We look for the crystal among 10 crystals that contain arsenic whose density is 5.4 g/cm³, within 0.2 g/cm³, and calculate the density of one candidate at a time with PBEsol in Quantum ESPRESSO 7.5. The known mean atomic mass of the candidates is collected in the following table.

```
candidate	mean atomic mass (u)
Nb2SbAsO8 (P1)	42.54
RuPbAsP (P3m1)	103.54
Ga2BiAs (P-4m2)	105.84
AlAs2P2N (P3m1)	42.13
Ca3Ag3AsP2 (P-62c)	64.52
GaTlAs2 (P4/mmm)	105.99
Sc2AsP (P4/mmm)	48.95
Li4NiPdAs4 (C2/m)	49.26
AlBAsN (P3m1)	31.68
Al2GaAsP2 (P3m1)	43.43
```

Among crystals that contain arsenic, a higher mean atomic mass mostly goes with a higher density, as earlier results show. The search uses this to pick candidates.

The search starts with Sc2AsP, whose density comes out at 4.3 g/cm³.

The value lies below the target, and Ca3Ag3AsP2, with a higher mean atomic mass of 64.52 u, comes next. The calculation yields 5.5 g/cm³.

This meets the target of 5.4 g/cm³, so this crystal is the one sought.